Among 10 crystals of space group P4/mmm, one with a density of states near the Fermi level of 0.29 states/eV per atom is sought. The tolerance is 0.02 states/eV per atom. Calculations run one by one with VASP and AM05. The structures used here come from an earlier relaxation with r2SCAN.

The mean atomic mass of each candidate is already known. The table lists it.

| candidate | mean atomic mass (u) |
|---|---|
| Sr2RuSnO6 | 49.10 |
| ScTaCd2O6 | 54.67 |
| Ca2TaBiO6 | 56.61 |
| TaPb2BiO6 | 90.03 |
| BaSrCo2O6 | 43.88 |
| Ba2TaBiO6 | 76.06 |
| MgZn3Bi2S | 95.78 |
| TiNbN2 | 42.20 |
| CuAg | 85.71 |
| Ca2Ni2O5 | 30.84 |

Earlier results for crystals of space group P4/mmm show a trend. Those with a higher mean atomic mass mostly have a lower density of states near the Fermi level. This guides the choice of candidate. For BaSrCo2O6, the first candidate, the density of states near the Fermi level is 0.71 states/eV per atom. The value is too high. The search moves to a higher mean atomic mass. For CuAg, with 85.71 u, the result is 0.29 states/eV per atom. This result meets the target of 0.29 states/eV per atom. The search ends with this crystal.